Picking one of the crystals that contain aluminium by its maximum zone-centre phonon frequency without LO shift

The question here is which of 14 crystals that contain aluminium has a maximum zone-centre phonon frequency without LO shift of 1055.9 cm⁻¹, within 20.0 cm⁻¹. The maximum zone-centre phonon frequency without LO shift is calculated with PBEsol in VASP, one candidate at a time. For reference, these are the mean nearest-neighbour distances of the candidates, known from earlier calculations:

\begin{tabular}{lrr}
\hline
candidate & structure & mean nearest-neighbour distance (Å) \\
\hline
AlIn3AsP3 & P3m1 & 2.4899 \\
Sc5AlN6 & P4/mmm & 2.1493 \\
TiNb3Al2Ru6 & P-3m1 & 2.6473 \\
Al2BP3 & P3m1 & 2.1677 \\
Y2AlBN4 & Pm & 1.8543 \\
TaAl5 & P6\_322 & 2.7778 \\
Ti3AlC & Pm-3m & 2.2421 \\
Al3InSe4 & Pm-3m & 2.7634 \\
Al2MoO6 & P-31m & 1.8998 \\
LaAl3Ag2 & P6/mmm & 2.7840 \\
YSc2AlN4 & P4/mmm & 2.0929 \\
YAlGa2N4 & Pm & 1.9416 \\
MgZnAl4Te8 & F-43m & 2.7243 \\
ZnAlGa & P4mm & 2.6723 \\
\hline
\end{tabular}

For crystals that contain aluminium, earlier results suggest that the mean nearest-neighbour distance and the maximum zone-centre phonon frequency without LO shift mostly move in opposite directions: a larger mean nearest-neighbour distance tends to mean a lower maximum zone-centre phonon frequency without LO shift. I chose the candidates with this in mind. I started with LaAl3Ag2, which gave 382.5 cm⁻¹. Since the result is below the target, I moved to a smaller mean nearest-neighbour distance and took Al2MoO6 (1.8998 Å), which gave 830.5 cm⁻¹. That is too low, so the next candidate has a smaller mean nearest-neighbour distance: Y2AlBN4, with 1.8543 Å. It gave 1069.5 cm⁻¹. With 1069.5 cm⁻¹, Y2AlBN4 meets the target of 1055.9 cm⁻¹. In all, this took three runs.